Our goal is a crystal with a density of 3.13 g/cm³, allowing 0.20 g/cm³ either way. There are 10 crystals that contain antimony to choose from, and each calculation, done with PBEsol in VASP, covers one of them. The candidates and their known mean atomic mass are as follows.

```json
[
  {"candidate": "TaSbO (P2_1/c)", "mean atomic mass (u)": 106.2},
  {"candidate": "AuSbO2 (P3m1)", "mean atomic mass (u)": 87.7},
  {"candidate": "Sr2BiSb2P (Imma)", "mean atomic mass (u)": 109.8},
  {"candidate": "In5BiSb3P (R3m)", "mean atomic mass (u)": 117.9},
  {"candidate": "Ga2SbP (P-4m2)", "mean atomic mass (u)": 73.0},
  {"candidate": "TaCd2SbAs4 (Pmm2)", "mean atomic mass (u)": 103.4},
  {"candidate": "AlIn3Sb2P2 (R3m)", "mean atomic mass (u)": 84.6},
  {"candidate": "Al3GaIn2Sb6 (Cm)", "mean atomic mass (u)": 92.6},
  {"candidate": "TaNbSbAs (Cm)", "mean atomic mass (u)": 117.6},
  {"candidate": "KBeSb (P6_3mc)", "mean atomic mass (u)": 56.6}
]
```

Earlier results for crystals that contain antimony show that those with a higher mean atomic mass mostly have a higher density. We use this to guide the choice.

Our first calculation is for Sr2BiSb2P, and it gives a density of 5.77 g/cm³. That's above the target. Next is AuSbO2, whose mean atomic mass is lower at 87.7 u, and it gives 8.95 g/cm³. The value for AuSbO2 went the wrong way. This shows that the mean atomic mass is only a rough guide. Since the result exceeds the target, the next candidate has a lower mean atomic mass. This is KBeSb (56.6 u), which gives 3.12 g/cm³. The result is close enough, so the search can stop here with this crystal.